The search covers 11 crystals of space group R3c, with the aim of finding a formation energy of -0.99 eV/atom (tolerance 0.10 eV/atom). Candidates were calculated one after another with PBEsol in VASP 6.6.1. The candidates and their volumes per atom, as obtained in earlier calculations, are as follows.

```
candidate	volume per atom (Å³)
Au3SbS3	21.236
NaTaSe3	23.802
ZnGeSe3	21.269
NaBiO3	13.348
MgPbO3	12.104
LaScO3	13.193
TiVO3	9.928
K3SbS3	29.113
LiTaS3	18.509
NaNbO3	11.921
LiBiO3	11.637
```

Earlier results for crystals of space group R3c show that those with a larger volume per atom mostly have a higher formation energy. This trend guided the choice of candidates. The search starts with Au3SbS3, which gives -0.12 eV/atom. To lower the result, a candidate with a smaller volume per atom was selected: LiTaS3, with 18.509 Å³. It gives -1.00 eV/atom. LiTaS3 meets the target with -1.00 eV/atom, after two runs.